We screen 10 crystals of space group P4/mcc that contain oxygen for a band gap of 2.028 eV, allowing 0.100 eV, with sequential PBEsol calculations in Quantum ESPRESSO 7.5.

The following table collects the formation energy of each candidate as obtained in earlier calculations.

| candidate | formation energy (eV/atom) |
|---|---|
| Sr2HfSnO6 | -2.9129 |
| Sr2HfTiO6 | -3.3604 |
| Sr2ZrTiO6 | -3.3137 |
| Sr2GaSbO6 | -2.2750 |
| Sr2TaGaO6 | -2.8438 |
| Sr2NbRuO6 | -2.5095 |
| La2ScAlO6 | -3.4787 |
| Sr2TiSnO6 | -2.7875 |
| Sr2RuSnO6 | -2.0641 |
| Sr2ZrHfO6 | -3.4377 |

The choice of candidates follows a trend seen in earlier results for crystals of space group P4/mcc that contain oxygen. In these, a higher formation energy usually comes with a smaller band gap.

The first candidate is Sr2ZrHfO6, whose band gap comes out at 3.913 eV. This is too high, so we turn to a crystal with a higher formation energy: Sr2TiSnO6, with a formation energy of -2.7875 eV/atom, gives 2.711 eV. A straight line through the last two results puts the target at a formation energy of about -2.4180 eV/atom. Of the remaining candidates, Sr2NbRuO6 comes closest (-2.5095 eV/atom) and gives 0.000 eV. The search ends here without a match. Taken together with the rule that guides the search, the results so far place the wanted crystal at a formation energy between -2.7875 eV/atom and -2.5095 eV/atom, yet none of the untried candidates lies in that range. The closest result is that of Sr2TiSnO6, with 2.711 eV.